This part of the data set asks at which share of Cu replaced by Au the density of Mn3Cu3Sn2 (Amm2) reaches 8.29 g/cm³, within 0.10 g/cm³. The answer comes from calculations with PBE in VASP 6.6.1. The data set contains runs for 0, 33.3, 66.7 and 100 %, and for no other settings.

The first run, at 66.7 %, gives 10.51 g/cm³. This is too high. With one run it is not yet clear which way to go, so a second run is made at 100 %. It gives 11.21 g/cm³. Going in that direction made the result worse, so the run at 0 %, on the other side, comes next and gives 8.31 g/cm³. Since this falls within the tolerance, the search is complete.

The table below lists all of the runs described above, in the order in which they were made.

```json
[
  {"share replaced (%)": 66.7, "density (g/cm³)": 10.51},
  {"share replaced (%)": 100, "density (g/cm³)": 11.21},
  {"share replaced (%)": 0, "density (g/cm³)": 8.31}
]
```